## A target density among crystals that contain beryllium

Goal: among 12 crystals that contain beryllium, find one whose density is 2.59 g/cm³ within 0.30 g/cm³. Method: PBE calculations in VASP, one candidate after another.

We already know the mean atomic mass of each candidate. These values are listed here.

```
candidate	structure	mean atomic mass (u)
BeTe3	C2	98
BeRe2	Pnnm	127
Be3F2	P6/mmm	13
Hf2BeCl	P-6m2	100
BeS4	Im-3m	27
BeB12	Pm-3m	11
Be3Sb	P-62m	37
Zn2BeTe3	P1	87
ErBe	Pmma	88
Be2Si	I4_1/amd	15
Be2N	R-3m	11
NaBe3	Fm-3m	13
```

For crystals that contain beryllium, earlier results give a useful rule: when the mean atomic mass is higher, the density is mostly higher too. The choice below follows this rule. Starting with Zn2BeTe3, we obtain 5.34 g/cm³. Too high. Following the rule of thumb, we pick Be3Sb, with a lower mean atomic mass of 37 u. The result is 4.25 g/cm³. The value exceeds the target, so a crystal with a lower mean atomic mass comes next. For Be2Si, with 15 u, the result is 2.27 g/cm³. The result is below the target. The next choice is a crystal with a higher mean atomic mass: BeS4, at 27 u. It gives 2.73 g/cm³. No further crystals need to be checked, because this result is within the tolerance. This crystal is the one that was looked for.